# Selection of a crystal with a required maximum zone-centre phonon frequency without LO shift from crystals that contain indium

This entry records the search for a crystal, among 12 crystals that contain indium, with a maximum zone-centre phonon frequency without LO shift of 1370.26 cm⁻¹, within 30.00 cm⁻¹. The maximum zone-centre phonon frequency without LO shift is calculated with rev-vdW-DF2 in VASP 6.6.1, one candidate at a time. The table below shows the mean nearest-neighbour distance of each candidate, as obtained in earlier calculations.

| candidate | mean nearest-neighbour distance (Å) |
|---|---|
| InCl (Cmcm) | 2.87 |
| InBPN (P3m1) | 2.08 |
| InTe (P6_3/mmc) | 2.84 |
| InCu2Au (P4/mmm) | 2.75 |
| GaInS2 (Cm) | 2.42 |
| InN (rock salt) | 2.34 |
| GaInS2 (R3m) | 2.45 |
| GaInSb2 (P3m1) | 2.73 |
| InBr (Cmcm) | 3.03 |
| InS (R-3m) | 2.54 |
| In2TeSe (P3m1) | 2.77 |
| InBN2 (P-62m) | 1.64 |

Among crystals that contain indium, earlier results indicate that a larger mean nearest-neighbour distance mostly goes with a lower maximum zone-centre phonon frequency without LO shift. The choice of candidates follows this trend. For the first candidate, GaInSb2, the calculation yields 199.93 cm⁻¹. This lies below the target. With its smaller mean nearest-neighbour distance of 1.64 Å, InBN2 is calculated next and gives 1384.29 cm⁻¹. The result is within the tolerance, and the search ends with this crystal.